Target: a maximum zone-centre phonon frequency without LO shift of 633.03 cm⁻¹ ± 1.00 cm⁻¹ for MgSnN2 (R3m). Setting varied: strain along [0001] under uniaxial stress. Method: SevenNet-0+D3(BJ), run in SevenNet. Runs are possible only at the following settings: 0, +1, +2 and +3 %.

At +1 % the first run gives 641.02 cm⁻¹.

Since the value is too high and the direction is not yet known, the next run is at +3 %. It gives 625.67 cm⁻¹.

A straight line through the last two runs reaches the target at about +2.0 %. The nearest available setting is +2 %, which gives 633.37 cm⁻¹.

This lies within the tolerance of the target, so no further run is needed. Total: three runs.